## Determination of the strain along [11-20] under uniaxial stress that yields a prescribed mean nearest-neighbour distance in Ga3AlN4 (P3m1)

The strain along [11-20] under uniaxial stress at which the mean nearest-neighbour distance of Ga3AlN4 (P3m1) reaches 1.913 Å, within 0.001 Å, is sought here by calculations with r2SCAN in the unnamed plane-wave code. The settings considered here are restricted to -2.25, -1.5, -0.75 and 0 %.

An initial run is made at 0 % and results in 1.923 Å.

It is known that stretching a crystal usually moves its atoms apart. With the current value too high, the calculation was therefore repeated at −0.75 %, which yielded 1.920 Å.

A linear estimate from the last two runs places the target near −2.50 %. The closest setting available is −2.25 %, and it yields 1.914 Å.

The target is thus reached within the tolerance, and the search was completed after three runs.